## Search over share of Ga replaced by Al for a set density in GaAuTe2 (R3m)

The aim is to find the share of Ga replaced by Al at which the density of GaAuTe2 (R3m) reaches 6.73 g/cm³, to within 0.04 g/cm³. Calculations with PET-MAD-S 1.6 in UPET are used for this. Only the following settings can be calculated: 0, 33.3, 66.7 and 100 %.

The first run, at 66.7 %, gives 6.66 g/cm³.

Too low, but a single run cannot show which way to go. A second run at 33.3 % gives 6.85 g/cm³.

No setting meets the target. 33.3 % and 66.7 % are neighbours, and 6.73 g/cm³ lies between their results, but neither is within the tolerance. The closest is 66.7 %, at 6.66 g/cm³. A straight line between the two reaches 6.73 g/cm³ at about 54 %.